The search varies the biaxial strain in the (001) plane until the volume per atom of NbRu3 (Cu3Au type) matches 14.507 Å³ within 0.010 Å³, using r2SCAN in the unnamed code. Only the settings -2.4, -1.6, -0.8 and 0 % are available for this search.

The search begins at −0.8 %, which yields 14.410 Å³.
The value so far is too low. Since stretching a crystal usually gives it more volume, the search moves to 0 %, which gives 14.507 Å³.
This lies within the tolerance, so the search stops here.